# Adjusting shear strain between [11-20] and [1-100] to reach a set minimum direct gap for GaInP2 (P3m1)

Calculations with PBE in GPAW are used to find the shear strain between [11-20] and [1-100] at which the minimum direct gap of GaInP2 (P3m1) equals 0.668 eV to within 0.008 eV. All structures were first relaxed with PBEsol and then used as input. Calculations are restricted to the settings 0, +1.5, +3 and +4.5 %.

Run 1 at 0 %: 0.717 eV.

With +1.5 %, the next run gives 0.671 eV. This follows from the first run, which used the outermost setting and returned a value that was too high, so only one side of the range was left to search. This agrees with the target within tolerance, which ends the search.